**Exercise: a search through crystals of space group Immm that contain boron for a chosen product of resistivity and mean free path**

Using PBE in VASP, we look for a crystal with a product of resistivity and mean free path of 12.482 ×10⁻¹⁶ Ω m², within 0.600 ×10⁻¹⁶ Ω m², among 11 crystals of space group Immm that contain boron. The candidates are calculated one by one.

From earlier calculations we already know the volume per atom of every candidate. Here they are:

| candidate | volume per atom (Å³) |
|---|---|
| ZrHfB4 | 10.1 |
| ZrTiB4 | 9.5 |
| HfTiB4 | 9.3 |
| MgTiB4 | 9.0 |
| MgScB4 | 9.9 |
| MgHfB4 | 9.8 |
| HfVB4 | 9.0 |
| YZrB4 | 11.1 |
| TaVB4 | 8.6 |
| ScTiB4 | 9.3 |
| TaNbB4 | 9.3 |

Earlier results for crystals of space group Immm that contain boron show that those with a larger volume per atom mostly have a larger product of resistivity and mean free path. We use this to guide the choice.

We start with HfTiB4. Its product of resistivity and mean free path is 22.315 ×10⁻¹⁶ Ω m². Since we are above the target, we move to a smaller volume per atom and try TaVB4, with a volume per atom of 8.6 Å³. This gives 7.702 ×10⁻¹⁶ Ω m². That is too low, so the next candidate should have a larger volume per atom: MgTiB4, with 9.0 Å³. It gives 12.867 ×10⁻¹⁶ Ω m². The result is within the tolerance, and this crystal is the one the search was after.